Target: an effective hole mass of 0.37 mₑ, within 0.03 mₑ. Candidates: 13 crystals that contain iodine. Method: PBEsol in FLEUR, one candidate per run. Earlier calculations give the minimum direct gap of each candidate:

```
candidate,structure,minimum direct gap (eV)
Cu2IBr,R3m,0.53
Zn2PI,R3m,0.80
Li4PbSe2I2,P4/mmm,0.79
SrLi4Se2I2,P4/mmm,2.01
CsGeI2Br,Pmmm,1.70
Ba2PI,R-3m,1.13
TlBiI4,Cmmm,0.95
PbIF,P4/nmm,1.83
Ca2PI,R-3m,1.76
Ag2ICl,P3m1,0.81
Zn2AsI,R3m,0.30
NaI,rock salt,3.59
CaI2,Pnnm,3.34
```

Within crystals that contain iodine, earlier results indicate that the effective hole mass is mostly larger where the minimum direct gap is larger. This guides which candidate comes next.

For Zn2AsI, the first candidate, the effective hole mass comes out as 0.12 mₑ.

A larger minimum direct gap should raise the result, so Ba2PI (1.13 eV) follows and gives 1.25 mₑ.

Linear estimate: a minimum direct gap of about 0.48 eV. Nearest remaining candidate: Cu2IBr, at 0.53 eV, giving 0.36 mₑ.

This is the crystal the search was looking for.